Screening crystals that contain cobalt for a target longitudinal speed of sound

Which of 12 crystals that contain cobalt has a longitudinal speed of sound of 4.5 km/s (tolerance 0.1 km/s)? Candidates are evaluated sequentially with PET-OMAD-S in UPET.

The candidates and their known mean atomic mass:

\begin{tabular}{lrr}
\hline
candidate & structure & mean atomic mass (u) \\
\hline
Al4Co3Os & Im-3m & 59.4 \\
CoSi & P2\_13 & 43.5 \\
TaCo3 & Cu3Au type & 89.4 \\
LaCo2Si2 & I4/mmm & 62.6 \\
LuCo3B2 & P6/mmm & 62.2 \\
Al4CoOs3 & Im-3m & 92.2 \\
ZrCoBi & half-Heusler & 119.7 \\
HfCo2Si2 & I4/mmm & 70.5 \\
Al2CoOs & P4/mmm & 75.8 \\
NaLi2Co3O6 & C2/m & 25.8 \\
TaCo2Rh & P4/mmm & 100.4 \\
Co2IrSi3 & P4/mmm & 65.7 \\
\hline
\end{tabular}

Among crystals that contain cobalt, previous calculations indicate that those with a higher mean atomic mass mostly have a lower longitudinal speed of sound, which is used to select the next candidate.

For NaLi2Co3O6, the first candidate, the calculated longitudinal speed of sound is 7.4 km/s. This is above the target, so the next candidate has a higher mean atomic mass: ZrCoBi, with a mean atomic mass of 119.7 u. It gives 4.5 km/s. As this result lies within tolerance of the target value, this crystal is the one sought.